Tuning the maximum atomic spin moment of TaVSe5 (Pm) by pressure

Target: maximum atomic spin moment of TaVSe5 (Pm) at 0.559 μB ± 0.020 μB. Variable: pressure. Method PBE, program VASP 6.6.1. Runs are available only at 0, 1, 2 and 4 GPa.

First run at 0 GPa gives 1.048 μB.

Result of the first run is above the target. That run already sat at the limit of the range, so the search can only move one way. 2 GPa gives 0.770 μB.

Estimate by straight line: 3.5 GPa. Next run at 4 GPa: 0.567 μB.

At 4 GPa: 0.567 μB. Meets 0.559 μB. Search closed after three runs.